**On the dependence of the Fermi velocity of CrAgTeSe (R3m) on biaxial strain in the (0001) plane**

The aim is to find, by calculation with PBEsol in VASP, the biaxial strain in the (0001) plane for which the Fermi velocity of CrAgTeSe (R3m) equals 3.678 ×10⁵ m/s within 0.030 ×10⁵ m/s. Calculations are available at -3, -1.5, 0, +1.5 and +3 % and at no other settings.

The search opens with a run at −1.5 %, which gives 3.792 ×10⁵ m/s. With only one value, and that one above the target, the direction of the next step is not yet known. A run at 0 % is therefore added, giving 3.682 ×10⁵ m/s. Since this falls within the tolerance, the search is complete.